Which of 10 crystals that contain iridium has a formation energy of -0.5893 eV/atom, within 0.0800 eV/atom? The formation energy is calculated with LDA in SIESTA, one candidate at a time. Mean nearest-neighbour distance for each candidate, from earlier calculations:

| candidate | structure | mean nearest-neighbour distance (Å) |
|---|---|---|
| Zr4CoIr3Sb4 | P-43m | 2.6464 |
| NbIr2RuO8 | Imm2 | 1.9549 |
| Rh2Ir | Immm | 2.6495 |
| Al4CoNiIr2 | Cmmm | 2.4810 |
| CuIr | P4/mmm | 2.5933 |
| FeIr2Sn | Heusler | 2.6779 |
| HfAlIrRu | F-43m | 2.6753 |
| Pd3Ir | C2/c | 2.6602 |
| IrWO4 | Cmmm | 1.9508 |
| TiIrSi2 | Pmc2_1 | 2.3793 |

Guide for the search: among crystals that contain iridium, the mean nearest-neighbour distance and the formation energy have mostly risen together in earlier results, a larger mean nearest-neighbour distance going with a higher formation energy. First candidate: IrWO4, formation energy -1.8264 eV/atom. Too low, so next a crystal with a larger mean nearest-neighbour distance: TiIrSi2 (mean nearest-neighbour distance 2.3793 Å), which gives -0.6179 eV/atom. Match found: this is the crystal that was looked for. Search closed.